# Adjusting the biaxial strain in the (0001) plane to reach a target strain normal to the plane in Ti3Co3SiGe2 (P-6)

A value of the biaxial strain in the (0001) plane is looked for at which the strain normal to the plane of Ti3Co3SiGe2 (P-6) lies within 0.20 % of 1.86 %. The calculations are done in GPAW with PBEsol. The choice of settings is limited, since a run can be set up only at -2, -1, +1 and +2 %.

At +2 %, the first run gives -2.06 %.

The result obtained so far is too low. This can be corrected by using the fact that a crystal that is stretched in a plane usually gets thinner across it. On that basis -1 % is chosen, giving 0.98 %.

A straight line through the last two runs reaches the target at about -1.9 %. The nearest setting available is -2 %, where 1.98 % is obtained.

This is within the tolerance, so the search is complete.

The table below summarises the runs described above, listed in the order in which they were performed.

\begin{tabular}{lr}
\hline
strain (\%) & normal strain (\%) \\
\hline
2 & -2.06 \\
-1 & 0.98 \\
-2 & 1.98 \\
\hline
\end{tabular}